This run series determines the pressure at which the mean nearest-neighbour distance of Rb2S (antifluorite) reaches 3.260 Å, within 0.007 Å. Each run is an r2SCAN calculation in GPAW. Calculations are restricted to the settings 0, 1, 2 and 3 GPa.

The starting setting is 0 GPa. The calculated value there is 3.359 Å. The value so far is too high. Since pressure usually brings the atoms closer together, the next setting is taken from the side this points to. That setting is 2 GPa. It gives 3.259 Å. The result matches the target of 3.260 Å within the tolerance. No further runs are needed.